Selecting one of the crystals of four elements by its formation energy

The problem is to find which of 12 crystals of four elements has a formation energy of -2.657 eV/atom, within 0.090 eV/atom. The formation energy is calculated with PBE+U in VASP, for one candidate at a time. For all candidates, the mean atomic mass is known in advance. The values are as follows.

| candidate | structure | mean atomic mass (u) |
|---|---|---|
| Nb3VPt4O13 | R3m | 62.8 |
| Co2AgAsO4 | Pmn2_1 | 45.6 |
| Mn6CoBiO12 | P1 | 39.5 |
| RbFeW2O8 | P-3m1 | 53.1 |
| Sr2Mn2GeO7 | P-42_1m | 39.1 |
| Eu2TmFe6Sn5 | Immm | 100.1 |
| CdFe4NiO8 | R3m | 37.3 |
| LiCrP2O7 | P2_1 | 21.2 |
| Gd3Al2Pt4Ge2 | Cmcm | 131.9 |
| Gd4Ga6In6Ni | Im-3m | 105.6 |
| Sr5VCr4O14 | P-3m1 | 38.4 |
| Ba2FeAs2O8 | C2/m | 46.8 |

Earlier results for crystals of four elements show that those with a higher mean atomic mass mostly have a higher formation energy as well. This guides the choice of the next candidate.

The first candidate is Sr2Mn2GeO7. Its formation energy comes out as -2.415 eV/atom. The value lies above the target, which points to a crystal with a lower mean atomic mass. For CdFe4NiO8, with 37.3 u, the result is -1.582 eV/atom. Contrary to the guide, the value for CdFe4NiO8 departs from the target. The mean atomic mass does not account for everything, and the search is continued. Since the value is too high, the next candidate should have a lower mean atomic mass. We choose LiCrP2O7 (21.2 u), which gives -2.685 eV/atom. This crystal is therefore the one sought, and the search ends here.